### Tuning the mean nearest-neighbour distance of AlN (rock salt) by adjusting the strain along [110] under uniaxial stress

The target is a mean nearest-neighbour distance of 2.0098 Å for AlN (rock salt), to within 0.0020 Å. Runs with r2SCAN in VASP at different values of the strain along [110] under uniaxial stress are used to locate it. The available settings for this search are -3, -2, -1 and 0 %, so the answer has to be taken from these alone.

We begin at −1 %, which yields 2.0055 Å. Because stretching a crystal usually moves its atoms apart, a result that is too low tells us which side of the range to try next. We therefore choose 0 % and obtain 2.0169 Å. No available setting meets the tolerance. The neighbouring settings −1 % and 0 % give results on either side of the target of 2.0098 Å, but neither is close enough. The closer of the two is −1 %, at 2.0055 Å. A straight line between the two results reaches the target at about −0.6 %.